Here is the question. At which biaxial strain in the (11-20) plane does the density of B2PN (R3m) reach 3.093 g/cm³, within 0.006 g/cm³? We answer it with PBEsol calculations in VASP. Nothing between the listed points is computed. The available settings are -0.8, 0, +0.8 and +1.6 %.

We start at 0 %. The result is 3.175 g/cm³.

Right now we are too high. From physics, stretching a crystal usually lowers its density. So the next run should use +1.6 %. That run gives 3.097 g/cm³.

This meets the target 3.093 g/cm³ within the tolerance. No more runs are needed.